This record follows a search for the biaxial strain in the (001) plane that brings the in-plane stress of TiHClO (Pmm2) to -3.13 GPa, within 0.30 GPa. All runs used PBEsol in GPAW 26.7.0. Calculations are available only at the following settings: -1.6, -0.8, +0.8 and +1.6 %.

The first run, at -0.8 %, gives -1.45 GPa. At this point the result is too high. It is known that more stretching needs more tensile stress. The search therefore continues with -1.6 %, and the value becomes -3.16 GPa. Since this is within the tolerance, the search is complete. For an exact value of -3.13 GPa, interpolation between the runs gives about -1.586 %.